Search over pressure for a target density in HfN (rock salt)

The aim here is to find the pressure at which HfN (rock salt) has a density of 14.006 g/cm³, within 0.010 g/cm³. The density was calculated with PBE in VASP 6.6.1. Only the settings 0, 1.5, 3 and 6 GPa are accessible in these calculations.

We started at 0 GPa, which gives 13.718 g/cm³. At this point the value is too low. It is known that pressure raises the density. Following this, we chose 1.5 GPa, which gives 13.793 g/cm³.

The linear estimate based on the last two runs is about 5.8 GPa. At 6 GPa, the nearest setting available, the result is 14.011 g/cm³. This is within the tolerance, so the search is complete.